### Crystals that contain nitrogen: selection of a crystal with a given width of the top valence band

Among 11 crystals that contain nitrogen, a crystal with a width of the top valence band of 1.4 eV ± 0.1 eV is sought. Candidates are calculated one after another using the unnamed plane-wave code at the PBEsol level.

Values of volume per atom from earlier calculations are given for all candidates in the following table.

| candidate | structure | volume per atom (Å³) |
|---|---|---|
| AlN | zinc blende | 10.49 |
| BN | Pm-3n | 7.19 |
| LuN | zinc blende | 16.31 |
| GaN | rock salt | 9.39 |
| AlN | wurtzite | 10.46 |
| GaN | P4_2/mnm | 11.91 |
| Mg2NbN3 | C2/c | 12.19 |
| Be3N2 | R3m | 6.76 |
| Be3N2 | P6_3/mmc | 6.77 |
| ZnSnN2 | Pna2_1 | 13.38 |
| AlN | Pm-3n | 12.72 |

Among crystals that contain nitrogen, a larger volume per atom has mostly been found together with a smaller width of the top valence band in earlier results, and the search is guided accordingly. AlN (zinc blende) was calculated first and yielded 2.7 eV. As the last result is too high, ZnSnN2, with a larger volume per atom (13.38 Å³), was calculated next and gave 1.2 eV. Joining the last two results by a straight line, the target corresponds to a volume per atom of approximately 12.99 Å³. The calculation for AlN (Pm-3n), the nearest remaining candidate at 12.72 Å³, gave 1.5 eV. With this result inside the tolerance, the search among the crystals was concluded after three runs.